To find the share of Hf replaced by Ta at which the entropy at 298 K of HfB2 (P6/mmm) comes to 14.77 J/(K·mol of atoms) (within 0.10 J/(K·mol of atoms)), I ran PBEsol calculations in VASP 6.6.1. Settings other than 0, 25, 50, 75 and 100 % could not be run, so only those values are covered.

At 100 %, the first calculation comes out at 16.13 J/(K·mol of atoms). With the first run at the end of the range already too high, the search could only move one way. Running 75 % gave 15.32 J/(K·mol of atoms). Linearly, the last two runs point to about 58 %. I used 50 %, the nearest setting, and got 14.75 J/(K·mol of atoms). That is within tolerance of the target, so the search stops here.